This report tracks a search: we vary the biaxial strain in the (0001) plane for W5MoN6 (P-6m2) until its density reaches 14.595 g/cm³ within 0.010 g/cm³, calculating with PBE in VASP 6.6.1. We restrict the search to 0, +0.5, +1 and +1.5 %, since the setup allows runs at these settings only.

We begin with a run at 0 %, which gives 14.686 g/cm³. The current value is too high, and stretching a crystal usually lowers its density. The next run therefore uses +0.5 % and returns 14.591 g/cm³. This falls within the tolerance, which completes the search in two runs.